Finding a target minimum direct gap among crystals that contain antimony

Among 13 crystals that contain antimony, one is sought whose minimum direct gap lies within 0.080 eV of 4.280 eV. Candidates are calculated one after the other, using PBE0 in VASP. All calculations start from structures that had been relaxed with PBE.

The table below gives the known mean atomic mass of every candidate.

```
candidate           mean atomic mass (u)
Ga2InSb3 (P3m1)                      103
In2SbAs (P3m1)                       107
InSb (zinc blende)                   118
AlBSbAs (P3m1)                        59
K5Sr2Sb3 (I4/mmm)                     74
Al2SbAs (R3m)                         63
Cs4Sb3As3 (Cm)                       112
SbAsO4 (Pnna)                         43
GaInSb2 (R3m)                        107
B2SbAs (P3m1)                         55
BaLa3Sb3S (P-6m2)                    119
GaSb (zinc blende)                    96
Al4SbAs3 (P-43m)                      57
```

Within crystals that contain antimony, the minimum direct gap is mostly smaller where the mean atomic mass is higher. Earlier results show this trend. It guides which candidate comes next. Cs4Sb3As3 is calculated first. It gives 1.568 eV. The value falls short. Moving to a lower mean atomic mass, the next candidate is SbAsO4 (43 u). It gives 4.226 eV. This crystal is the one sought. The search ends.